The search covers 15 crystals that contain magnesium. The goal is a minimum direct gap of 1.372 eV, within 0.100 eV. Each candidate is calculated in turn with LDA in FLEUR MaX-R8.1. The geometries come from an earlier relaxation with r2SCAN. Known beforehand is the mean atomic mass of every candidate:

\begin{tabular}{lrr}
\hline
candidate & structure & mean atomic mass (u) \\
\hline
MgO & P4\_2/mnm & 20.2 \\
MgZn3Cl8 & Immm & 42.0 \\
MgSiAs2 & I-42d & 50.6 \\
MgGeAs2 & I-42d & 61.7 \\
Mg3ZnO4 & Cmmm & 25.3 \\
MgPb2TeO6 & Fm-3m & 66.2 \\
Mg3CdTeS3 & P3m1 & 51.1 \\
MgSiP2 & I-42d & 28.6 \\
Mg2Si & antifluorite & 25.6 \\
LiMgAs & half-Heusler & 35.4 \\
MgWN2 & P6\_3/mmc & 59.0 \\
CaMg2Bi2 & P-3m1 & 101.3 \\
MgH2 & Pa-3 & 8.8 \\
CsMg4P3 & P4/mmm & 40.4 \\
NaLiMg2F6 & Amm2 & 19.3 \\
\hline
\end{tabular}

Among crystals that contain magnesium, those with a higher mean atomic mass mostly have a smaller minimum direct gap. Earlier results show this. The search uses it.

The first candidate is MgH2. Its minimum direct gap comes out at 3.050 eV. This is above the target. A candidate with a higher mean atomic mass is needed, and LiMgAs (35.4 u) is chosen. It gives 1.578 eV. A straight line through the last two results reaches the target at a mean atomic mass near 39.1 u. The closest candidate still left is CsMg4P3 (40.4 u), which gives 1.441 eV. This is the crystal sought. The search took three runs.